Locating the biaxial strain in the (001) plane at which Si3GeO8 (Pmmm) reaches a target band gap

This section describes a search: at which biaxial strain in the (001) plane does the band gap of Si3GeO8 (Pmmm) come to 3.561 eV, within 0.040 eV? The calculations were done with PBEsol, using VASP. We can run the calculation at 0, +0.8, +1.6 and +2.4 %, and at no other setting.

At 0 %, the first calculation gives 3.892 eV. Because the first run already sat at the end of the range and came out too high, every remaining setting lies on one side of it. We therefore continued with +0.8 % and obtained 3.689 eV. From the last two runs, a linear estimate gives about +1.30 %. At +1.6 %, the nearest available setting, the result is 3.486 eV. This search finds no suitable setting. The results for +0.8 % and +1.6 % lie on opposite sides of 3.561 eV, and neither is within the tolerance. The nearer is +1.6 %, at 3.486 eV. If the result changes linearly between them, the target corresponds to about +1.30 %.